Which strain along [100] under uniaxial stress gives MnFeCo2 (P4mm) the maximum atomic spin moment we want

The question here is at which strain along [100] under uniaxial stress the maximum atomic spin moment of MnFeCo2 (P4mm) reaches 3.014 μB, within 0.008 μB. We answer it with r2SCAN calculations in VASP. Before these calculations, all structures were relaxed with PBEsol. Runs can only be done at the following settings: -1, -0.5, 0, +0.5 and +1 %.

The first result, at +1 %, is 3.029 μB.

The first run already used the setting at one end of the range, and the result came out too high. That leaves only the settings on one side, so the next run uses +0.5 %, which gives 2.988 μB. So the target of 3.014 μB is bracketed by two neighbouring settings, +0.5 % and +1 %, without either being close enough. The closest result is 3.029 μB, for +1 %. A linear estimate between the two puts the crossing at about +0.82 %.